Here the biaxial strain in the (0001) plane serves as the setting to be tuned. The goal is a minimum direct gap of 0.448 eV for GaSe (R3m), within 0.050 eV, as calculated with PBE+D3(BJ) in VASP. Each calculation must use one of the settings -3, -1.5, 0 and +1.5 %. Settings outside this list are not available.

The initial setting is 0 %. It gives 0.780 eV. This value is too high. A single run does not show which way to go, so a second run is made at -1.5 %. It gives 1.143 eV. Following a straight line through the two latest results, the target should lie near +1.4 %. The run is made at +1.5 % and yields 0.432 eV. The target was 0.448 eV, and this result lies within the tolerance. The search therefore ends.

The table that follows records each run in the sequence in which it was performed.

```
strain (%)  minimum direct gap (eV)
0                             0.780
-1.5                          1.143
1.5                           0.432
```